Calculations with LDA in CP2K are used to search 11 crystals that contain zinc for one with an effective hole mass of 0.12 mₑ, within 0.02 mₑ. Only one candidate is calculated at a time.

The following values of the minimum direct gap are available from earlier calculations.

```
candidate	structure	minimum direct gap (eV)
CaZn6CdS8	P-42m	1.9
ZnCd2HgTe4	Pm	0.4
CaZn2P2	P-3m1	1.0
MgZnI2Br2	Pmm2	2.2
Zn4Te2SeS	P-42m	0.9
Zn3CdHgS5	R3m	0.6
Zn2TeSe	I-42d	1.2
Zn3Cd3SeS5	Cm	1.1
ZnSiN2	P3m1	1.2
Zn4Te3S	Cm	0.6
MgZnBrN	R3m	1.2
```

Earlier results for crystals that contain zinc show that those with a larger minimum direct gap mostly have a larger effective hole mass. This is used to guide the choice of the next candidate.

A first calculation is made for Zn2TeSe, giving 0.22 mₑ.

This is too high, so a crystal with a smaller minimum direct gap is taken next: CaZn2P2, whose minimum direct gap is 1.0 eV. It gives 0.20 mₑ.

A value above the target calls for a crystal with a smaller minimum direct gap. The choice falls on Zn4Te2SeS (0.9 eV), which yields 0.20 mₑ.

Since the result exceeds the target, the next candidate should have a smaller minimum direct gap. Zn3CdHgS5 is chosen (0.6 eV), and 0.35 mₑ is obtained.

The outcome for Zn3CdHgS5 moves away from the target, so the minimum direct gap is seen to be an imperfect guide. The search is continued with the remaining candidates. As the result is too high, ZnCd2HgTe4 is taken next, its minimum direct gap of 0.4 eV being smaller. The calculation gives 0.11 mₑ.

This result is within the tolerance of the target, so the search among the crystals is complete.